At what thickness of a film with (111) faces does Fe (bcc) have a net spin moment per atom of 2.250 μB, within 0.002 μB? PBEsol runs in FLEUR are used to find out. The available settings are 4.8, 7.2, 9.7 and 12.1 Å, and nothing in between can be run.

Starting at 7.2 Å yields 2.340 μB. The value exceeds the target. To find the direction, a second run is made at 9.7 Å. Result: 2.255 μB. Right direction, too short a step. Moving on to 12.1 Å gives 2.251 μB. Close enough to 2.250 μB. The search stops after three runs.